You wanted to know at which pressure RuBiO3 (P4mm) has a mean nearest-neighbour distance of 2.01 Å, to within 0.01 Å. I ran LDA in SIESTA 5.4.2 at several settings to find out. The setup allows runs at 0, 5, 10 and 20 GPa, but not at any other setting.

Starting at 0 GPa, the calculation gave 2.06 Å. With the current value too high, and given that pressure usually brings the atoms closer together, the sensible next step was 5 GPa. It produced 2.05 Å. From a linear estimate through the last two runs, the target should be at about 25.0 GPa. At 20 GPa, the nearest available setting, the result was 2.01 Å. Since that falls inside the tolerance, no further runs were needed. In total it took three runs.